**Finding the strain along [100] under uniaxial stress at which NaYC2O6 (C2) reaches a wanted volume per atom**

This search targets a volume per atom of 12.53 Å³ (within 0.01 Å³) for NaYC2O6 (C2), varying the strain along [100] under uniaxial stress. All runs use PBE in VASP. Runs can be performed at -1.6, -0.8, 0, +0.8 and +1.6 %, but not at any intermediate setting.

Starting at 0 %, we obtain 12.48 Å³.

So far the value is too low. We know that stretching a crystal usually gives it more volume, so the search continues with +0.8 % and obtains 12.54 Å³.

That result meets the target of 12.53 Å³ within the tolerance, and we stop after two runs.